Among 16 crystals that contain aluminium, we look for one with a Young's modulus of 95 GPa ± 9 GPa. Candidates are calculated one by one with MACE-MPA-0+D3(BJ) in MACE.

The table lists the formation energy of each candidate, taken from earlier calculations.

```
candidate	structure	formation energy (eV/atom)
Al8As5P3	P2	-0.48
AlGa4InSb6	Cm	-0.09
Y2Sc2AlN5	C2/m	-1.73
Y2Sc3AlN6	Cm	-1.79
HfTiAl4O10	Amm2	-3.30
Al2InSbAs2	Cm	-0.23
AlGaSeS	P3m1	-0.72
Sc2AlGaIn2N6	Pm	-0.88
Sc3AlO6	Cm	-3.54
Al2GaIn5Sb2P6	Pm	-0.18
Al2GaAsP2	Imm2	-0.48
Al2GaInSb4	P-42m	-0.08
Li3AlGa2O6	C2/m	-2.46
AlGa5As6	Cm	-0.34
Al2AsCNO	R-3m	-0.76
Al2SbAs	R3m	-0.22
```

Earlier results for crystals that contain aluminium show that those with a higher formation energy mostly have a lower Young's modulus. This guides the choice.

The first candidate is Sc3AlO6, with a Young's modulus of 143 GPa. The result lies above the target. A crystal with a higher formation energy comes next, HfTiAl4O10 (−3.30 eV/atom), and gives 234 GPa. Contrary to what its formation energy suggests, the value for HfTiAl4O10 moved away from the target. Factors other than the formation energy matter, and the search goes on. To bring the value down, the next choice has a higher formation energy: Y2Sc2AlN5, with −1.73 eV/atom, giving 303 GPa. The rule of thumb fails for Y2Sc2AlN5, whose result is further from the target. Since the formation energy does not tell the whole story, the search continues. Since the value exceeds the target, we pick Al2GaInSb4, with a higher formation energy of −0.08 eV/atom. Its result is 60 GPa. A straight line through the two latest results reaches the target at a formation energy near −0.32 eV/atom. AlGa5As6 has the closest formation energy of the remaining crystals, −0.34 eV/atom, and yields 95 GPa. This is the crystal the search was looking for. It took five runs.